### Selecting one of the crystals that contain phosphorus by effective electron mass

The aim is to find which of 14 crystals that contain phosphorus has an effective electron mass of 0.536 mₑ, to within 0.010 mₑ. The effective electron mass is calculated for one candidate at a time with PBEsol in Quantum ESPRESSO.

Earlier calculations give the following values of minimum direct gap for the candidates.

```
candidate      structure  minimum direct gap (eV)
NaLi2P           Heusler                     2.36
Al2GaSbP2          I-4m2                     1.01
BP           zinc blende                     3.38
BaLi2MgP2O8        P-3m1                     4.95
In7AsP6               Cm                     0.39
GaInAsP            P-4m2                     0.35
Ga3InP4            P-43m                     1.16
NaPTeSe              R3m                     0.99
LiAlPF            P6_3mc                     1.64
AlGa2P2N            Imm2                     0.36
Mg2PBr             P-6m2                     0.78
Al3BAs2P2             Pm                     0.48
BPC2              P222_1                     0.61
AlGa4P5              R3m                     1.73
```

Earlier results for crystals that contain phosphorus show that those with a larger minimum direct gap mostly have a larger effective electron mass, and this guides the choice of candidates. A first calculation, for Mg2PBr, returns 0.232 mₑ. The result lies below the target. The next choice, BP, has a larger minimum direct gap of 3.38 eV and gives 0.307 mₑ. The value falls short of the target, so the next candidate should have a larger minimum direct gap. BaLi2MgP2O8, at 4.95 eV, gives 0.541 mₑ. This meets the target of 0.536 mₑ to within tolerance, and the search among the crystals ends.